Finding the strain along [001] under uniaxial stress at which the volume per atom of NbAl2Ru3 (Cmmm) is 14.79 Å³, within 0.01 Å³, took several MACE-MPA-0 calculations in MACE 0.3.16, which I describe below. Bear in mind that the calculations can be set up at 0, +1.2, +2.4 and +3.6 % and at no other settings.

I started at +1.2 % and got 14.65 Å³. Since the value was too low and stretching a crystal usually gives it more volume, the sensible next step was +3.6 %. It gave 14.79 Å³. Since this lies within the tolerance, the search was complete after two runs.